The question is which biaxial strain in the (11-20) plane gives NiO (R-3m) a band gap of 0.650 eV, within 0.005 eV. It was answered by calculations with PBEsol in VASP 6.6.1. Bear in mind that we can only look at 0, +1, +2 and +3 %, since those are the settings for which runs can be done here.

At 0 %, the starting point, the result is 0.703 eV. The first run sat at one end of the available settings and its value came out too high. That leaves only the settings on one side, so the next run uses +1 %, which gives 0.680 eV. From the last two runs, a linear estimate places the target at about +2.3 %. At +2 %, the closest available setting, the result is 0.651 eV. The search is finished: the result lies within the tolerance, reached in three runs.